Which of 13 films that contain selenium has an ionisation energy of 5.781 eV, within 0.060 eV, is determined by calculating the ionisation energy for one candidate at a time with PBEsol in VASP.

The table below lists the mean nearest-neighbour distance of each candidate, taken from earlier calculations.

\begin{tabular}{lrrr}
\hline
candidate & crystal structure & film & mean nearest-neighbour distance (Å) \\
\hline
CdSe(10-10) & – & 15 Å, Se at the surface & 2.60 \\
RbGdSe2(11-20) & R-3m & 6.3 Å & 2.93 \\
Sn5Te4Se(11-20) & R-3m & 4.4 Å & 2.87 \\
Sn3Te2Se(11-20) & P-3m1 & 8.7 Å & 2.87 \\
PdSbSe(001) & P2\_13 & 6.3 Å & 2.56 \\
Zn3Se2S(100) & Cmc2\_1 & 17.6 Å & 2.35 \\
GeSnSb2Te3Se2(010) & Cm & 5.9 Å & 2.69 \\
MgCd4Se4S(100) & Imm2 & 6.4 Å & 2.54 \\
BaSeO3(010) & P2\_1/m & 5.6 Å & 1.88 \\
Cd5Se2S3(100) & I-4m2 & 4.2 Å & 2.49 \\
Zn4SeS3(11-20) & P3m1 & 7.7 Å & 2.28 \\
Cd5Te4Se(11-20) & R3m & 4.5 Å & 2.69 \\
Hg4TeSeS2(010) & Cm & 6.5 Å & 2.55 \\
\hline
\end{tabular}

A trend is known from earlier results for films that contain selenium: a larger mean nearest-neighbour distance mostly goes with a lower ionisation energy. It is applied here to guide the choice. A value of 4.615 eV is calculated for the first candidate, Sn5Te4Se(11-20). With the result too low, Zn3Se2S(100) is calculated next, as its mean nearest-neighbour distance of 2.35 Å is smaller. The value obtained is 5.803 eV. This result is close enough to 5.781 eV, and the crystal is taken as the one sought. In total, two runs were made.